## Target volume per atom of Ba4Zr3SnO12 (P4/mmm): scan in biaxial strain in the (001) plane

Calculations with the unnamed plane-wave code at the r2SCAN level are used to find the biaxial strain in the (001) plane at which Ba4Zr3SnO12 (P4/mmm) has a volume per atom of 15.142 Å³ ± 0.040 Å³. The data set contains runs at -2, -1, 0, +1 and +2 % and at no other settings.

At 0 %, the first calculation yields 14.684 Å³. +2 % is chosen next. The value so far is too low, and stretching a crystal usually gives it more volume. The run with +2 % gives 15.118 Å³. This value meets the target within the tolerance, and the search is finished after two runs.